The goal here is to find, among 10 crystals of space group R3m, a crystal with a maximum zone-centre phonon frequency without LO shift of 646.6 cm⁻¹, within 20.0 cm⁻¹. Each candidate is calculated separately with PBE in CP2K 2026.2. The mean nearest-neighbour distance of each candidate is known from earlier calculations and is listed below.

```
candidate  mean nearest-neighbour distance (Å)
Al2CO                                    1.920
SnPbSeS                                  2.970
LiInTe2                                  2.761
ZnGeN2                                   1.899
HgPbTeSe                                 2.854
KScTeS                                   2.869
Sc2CS                                    2.216
AlGaCO                                   1.943
LiSnTeSe                                 2.871
CaZnAsI                                  2.801
```

For crystals of space group R3m, a larger mean nearest-neighbour distance has mostly gone together with a lower maximum zone-centre phonon frequency without LO shift in earlier results, and this helps us decide which candidate to try.

For Al2CO, the first candidate, the calculated maximum zone-centre phonon frequency without LO shift is 764.0 cm⁻¹. Too high. The next choice is AlGaCO, with a larger mean nearest-neighbour distance of 1.943 Å, and it yields 684.9 cm⁻¹. That is too high. Moving to a larger mean nearest-neighbour distance, we take Sc2CS, whose mean nearest-neighbour distance is 2.216 Å. Its result is 649.7 cm⁻¹. The search ends here, as this crystal matches what we were looking for.